# Solution: choosing among films that contain arsenic by ionisation energy

Here the candidates are 12 films that contain arsenic, and the target is an ionisation energy of 5.328 eV within 0.030 eV. We compute it with PBE in VASP 6.6.1 for one crystal at a time.

Earlier calculations give the mean nearest-neighbour distance of each candidate, as listed in the table below.

```
candidate,crystal structure,film,mean nearest-neighbour distance (Å)
AlIn4As5(11-20),R3m,8.6 Å,2.60
PbSbAsO6(11-20),P312,10.4 Å,1.93
Ga2SbAs(11-20),R3m,8.5 Å,2.53
AlGaBiAs(11-20),R3m,4.3 Å,2.52
MgSiAs2(010),Pna2_1,12.6 Å,2.41
Ga2AsP(100),Pmn2_1,5.9 Å,2.39
Ga4AsP2N(100),–,"8 Å, N at the surface",2.15
BAs(110),zinc blende,10.2 Å,2.05
Tl2Ag2AsCl(100),Pmn2_1,6.9 Å,2.67
PdAs2(001),Pa-3,6.1 Å,2.43
AlGaAsN(11-20),P3m1,5.4 Å,2.02
GaIn4As3P2(100),Imm2,4.2 Å,2.52
```

For films that contain arsenic, earlier results suggest a simple rule: a larger mean nearest-neighbour distance usually means a lower ionisation energy. We let this rule steer the search.

For GaIn4As3P2(100), the first crystal we calculate, the ionisation energy is 5.151 eV.

As the value falls short of the target, the next candidate is chosen with a smaller mean nearest-neighbour distance. This is PdAs2(001) (2.43 Å), which yields 4.842 eV.

Here the trend breaks down: PdAs2(001) ends up further from the target. We keep in mind that the mean nearest-neighbour distance is only a rough guide and continue. With the value too low, the next choice is Ga4AsP2N(100), which has a smaller mean nearest-neighbour distance of 2.15 Å and gives 5.367 eV.

The value exceeds the target, so Ga2AsP(100), with a larger mean nearest-neighbour distance of 2.39 Å, comes next and gives 5.467 eV.

Against the expected trend, Ga2AsP(100) takes us further from the target. The mean nearest-neighbour distance alone does not decide the outcome, and we go on. Since the result is above the target, MgSiAs2(010) is chosen next for its larger mean nearest-neighbour distance of 2.41 Å. Its result is 5.309 eV.

So this is the crystal we were looking for.